# Finding a target Young's modulus among crystals of space group P-3m1

The task: find, among 9 crystals of space group P-3m1, one with a Young's modulus of 64.50 GPa, to within 7.00 GPa. Each candidate is calculated separately with SevenNet-0 in SevenNet 0.13.0. We already know the volume per atom of every candidate from earlier calculations. Here they are.

\begin{tabular}{lr}
\hline
candidate & volume per atom (Å³) \\
\hline
SrPb2F6 & 17.6 \\
AlInCu2O4 & 12.2 \\
Ti4Ru2CN & 12.9 \\
Rb2Al2Bi2O7 & 19.7 \\
Mo4BP2C & 12.9 \\
Co2PdSi6 & 13.9 \\
ScGa2InO6 & 11.7 \\
CrWMo2N4 & 9.9 \\
Nb8CN7 & 11.0 \\
\hline
\end{tabular}

In crystals of space group P-3m1, volume per atom and Young's modulus mostly move in opposite directions: a larger volume per atom goes with a lower Young's modulus. Earlier results show this, and we use it here.

First candidate: CrWMo2N4. Result: 231.42 GPa.

This is too high. So the next crystal should have a larger volume per atom. We take SrPb2F6, with volume per atom 17.6 Å³. It gives 68.68 GPa.

So this is the crystal we were looking for.